This search goes through 13 crystals that contain cobalt, calculating the entropy at 298 K of each in turn with PET-OMAD-S in UPET 0.3.1, until one reaches 24.4 J/(K·mol of atoms) within 0.4 J/(K·mol of atoms).

Each candidate's mean atomic mass is known in advance and listed below.

```
candidate   structure  mean atomic mass (u)
Co3PtSi4           R3                    61
SrCo2Si2       I4/mmm                    52
AlGaCo2       Heusler                    54
CaCo2Ge2       I4/mmm                    61
ScHfCo4Si4       Cmmm                    57
Co3NiSi8        Pm-3m                    38
CoAsS           P2_13                    55
Ta2Co          I4/mcm                   140
ZrCo2Si2       I4/mmm                    53
YCo2B2         I4/mmm                    46
Co3IrSi4           R3                    60
CoW2B2           Immm                    90
CoAgO2       P6_3/mmc                    50
```

Earlier results for crystals that contain cobalt show that those with a higher mean atomic mass mostly have a higher entropy at 298 K. This guides the choice. Starting with ZrCo2Si2 gives 22.7 J/(K·mol of atoms). Too low. Turning to a higher mean atomic mass, the next candidate is Co3PtSi4 (61 u), which gives 24.3 J/(K·mol of atoms). The search ends here, after two runs: this crystal meets the target, 24.4 J/(K·mol of atoms).